The biaxial strain in the (0001) plane is sought at which the strain normal to the plane of Si (R-3) reaches -1.2 %, within 0.1 %. This is answered by calculations with PBEsol in SIESTA 5.4.2. The runs are limited to -2, -1, +1 and +2 %.

A first run at -2 % gives 1.3 %. The present value is too high. The side to search is set by a known relation: a crystal that is stretched in a plane usually gets thinner across it. Accordingly +1 % is used. It yields -0.6 %. From a linear estimate, the target is expected near +1.9 %. So +2 % is used, as the closest setting. The result is -1.1 %. With this, the tolerance is met after three runs. No further runs are made.